**Finding a crystal with a given density among crystals of two elements**

In this example we search 9 crystals of two elements for a density of 4.29 g/cm³, allowing 0.10 g/cm³, and we calculate the density of one candidate at a time with PBE+TS in VASP. The mean atomic mass of each candidate is known beforehand and is listed below.

```
candidate  structure  mean atomic mass (u)
TaS2        P6_3/mmc                    82
MoSe2       P6_3/mmc                    85
PtS2       CdI2 type                    86
SnTe       rock salt                   123
GeH            P-3m1                    37
HfS2       CdI2 type                    81
TaN        NiAs type                    97
FeO        rock salt                    36
TiO2        P4_2/mnm                    27
```

For crystals of two elements, earlier results suggest that the mean atomic mass and the density tend to rise together: a higher mean atomic mass mostly comes with a higher density. This helps us choose among the candidates.

Our first choice is PtS2, for which we obtain 7.94 g/cm³. As the last result is too high, we pick FeO, whose mean atomic mass of 36 u is lower, and find 6.14 g/cm³. This is too high, so a crystal with a lower mean atomic mass is chosen next: TiO2, with a mean atomic mass of 27 u. It gives 4.22 g/cm³. The result lies close enough to the target of 4.29 g/cm³, and this crystal is therefore the one sought.